The task was to determine at which share of Zn replaced by Mg Zn2TeSe (I-42d) has a band gap of 1.160 eV to within 0.060 eV. I answered it with PBEsol runs in VASP 6.6.1. Only the settings 0, 25, 50, 75 and 100 % are open to me for calculations.

At 75 %, the first result was 1.945 eV. The value is above the target. To find the direction, I tried 25 %, which gave 1.378 eV. A straight line through the last two runs reaches the target at about 6 %. The nearest available setting is 0 %, which gave 1.151 eV. The result lies within the tolerance of the target, so no further runs are needed.